This section looks for the share of Hf replaced by Zr at which the lattice parameter c of Hf4CN3 (Cmmm) is 3.198 Å, within 0.002 Å. All runs use PET-OMAD-S in UPET. Calculations can be carried out only at the following settings: 0, 25, 50, 75 and 100 %.

Starting at 100 %, the result is 3.237 Å. With the first run at the end of the available range and its result too high, all remaining candidates lie on one side. 50 % is tried next and gives 3.216 Å. A straight line through the last two runs reaches the target at about 7 %. The nearest available setting is 0 %, which gives 3.197 Å. That result lies within the tolerance, so the search stops here after three runs.